### Screening crystals that contain silicon for a chosen effective hole mass

Which of 9 crystals that contain silicon has an effective hole mass of 3.626 mₑ, within 0.100 mₑ? To answer this, we calculate the effective hole mass of one candidate after another with SCAN in VASP 6.6.1. It should be mentioned that the crystal structures had been relaxed with PBE before these values were calculated.

Earlier calculations provide the band gap for every candidate. These values are collected below.

| candidate | band gap (eV) |
|---|---|
| Si3Ge7 (R3m) | 0.58 |
| Si4GeC5 (R3m) | 1.53 |
| Hf2SiSnO8 (Immm) | 2.52 |
| Si2Ge3Sn (I-4m2) | 0.35 |
| SiGeSn2O8 (Cmm2) | 1.72 |
| Si2N2O (Cmc2_1) | 5.38 |
| TiSiO4 (Cmmm) | 1.50 |
| Hf2SiSnO8 (I-4m2) | 3.82 |
| SiCO4 (I-4) | 7.51 |

The choice is guided by a tendency seen in earlier results for crystals that contain silicon: a larger band gap mostly goes with a larger effective hole mass.

For Si2N2O, the first candidate, the effective hole mass is found to be 2.362 mₑ. The value lies below the target, which points to a crystal with a larger band gap. For SiCO4, with 7.51 eV, the result is 3.617 mₑ. This meets the requirement, and the search is complete after two runs.